# Finding a crystal of a chosen Young's modulus among crystals that contain manganese

Sought: which of 9 crystals that contain manganese has a Young's modulus of 201 GPa, within 5 GPa. The Young's modulus is calculated with MACE-MPA-0 in MACE, one candidate at a time.

The candidates and their volume per atom, taken from earlier calculations:

| candidate | volume per atom (Å³) |
|---|---|
| MnFeBi2O6 (R-3) | 12.578 |
| VMnBe (Ama2) | 10.744 |
| MnAl5Co2Ni2 (P4/mmm) | 12.050 |
| MnCo3 (P4/mmm) | 11.507 |
| Na2Li4MnCl8 (I4/mmm) | 20.698 |
| MnNi9PdPt (P4mm) | 11.934 |
| Mn3Co5 (P3m1) | 10.708 |
| Mn2CdFe4Sn (R-3m) | 13.878 |
| V3Mn3Si2 (Pm) | 11.895 |

The choice was guided by earlier results for crystals that contain manganese: where the volume per atom is larger, the Young's modulus is mostly lower. MnFeBi2O6 is calculated first. Its Young's modulus comes out as 120 GPa. The value lies below the target. A smaller volume per atom is therefore sought, and VMnBe, at 10.744 Å³, gives 200 GPa. The target of 201 GPa is met by this crystal. The search is complete after two runs.